This section finds the share of Ga replaced by Al that gives GaN (P4_2/mnm) a lattice parameter c of 3.1529 Å. The tolerance is 0.0030 Å. LDA calculations in the unnamed code are used. The available settings are 0, 25, 50, 75 and 100 %. No other settings can be run.

We start at 75 %. The result is 3.1029 Å.
The value is below the target. To find the direction, we run at 100 % and get 3.0846 Å.
Drawing a straight line through the last two results gives about 7 %. At 0 %, the nearest setting, the result is 3.1539 Å.
This lies within the tolerance. The search stops here, after three runs.